The aim is to find the pressure at which the Fermi velocity of HgSnPb2 (Cm) reaches 10.6 ×10⁵ m/s, within 0.1 ×10⁵ m/s. Calculations with PBEsol in VASP are used. Calculations are available only at 0, 1.5, 3, 4.5 and 6 GPa.

At 0 GPa, the first run yields 10.3 ×10⁵ m/s.

With the value of the first run too low at the extreme setting, the search can proceed in one direction only. It continues with 3 GPa, giving 10.8 ×10⁵ m/s.

A straight line through the two latest results meets the target near 1.8 GPa, so 1.5 GPa is run next. It gives 10.6 ×10⁵ m/s.

The result meets the target of 10.6 ×10⁵ m/s within tolerance, so the search stops here, after three runs.